This section finds, by PET-OMAD-S calculations in UPET, the shear strain between [110] and [001] at which the mean nearest-neighbour distance of HfTi3 (P4/mmm) comes within 0.005 Å of 2.770 Å. Calculations are available only at 0, +2.25, +4.5 and +6.75 %.

Starting at 0 %, the value obtained is 2.865 Å. The value from the first run, taken at the outermost setting, was too high. This left one side of the range open, and +4.5 % was tried next, with the result 2.803 Å. A straight line through the last two runs reaches the target at about +6.9 %. The nearest available setting is +6.75 %, which gives 2.771 Å. The value of 2.771 Å at +6.75 % lies within the tolerance, and the search ends after three runs.